The task is to pick from 10 crystals of space group Pmm2 the one whose volume per atom comes within 0.20 Å³ of 15.15 Å³. Calculations with TM in VASP 6.6.1 are run for one candidate at a time.

Each candidate is listed below together with its mean atomic mass, which is known beforehand.

| candidate | mean atomic mass (u) |
|---|---|
| HfNbN2 | 74.9 |
| TaNbN2 | 75.5 |
| Nb2NiPt | 109.9 |
| Ta2WMoN4 | 87.2 |
| NbVN2 | 43.0 |
| Ta2NbVN4 | 70.2 |
| Ta2WMoC4 | 86.2 |
| Ta2WMoP4 | 95.7 |
| TiNbN2 | 42.2 |
| HfTa2NbN4 | 86.2 |

To guide the choice, we use what earlier results for crystals of space group Pmm2 show, namely that a higher mean atomic mass usually comes with a larger volume per atom.

Beginning with Ta2WMoC4, we find 10.86 Å³.

We are below the target and therefore move to a higher mean atomic mass. For Nb2NiPt, at 109.9 u, we find 15.11 Å³.

This is the crystal we were looking for, and it took two runs to find it.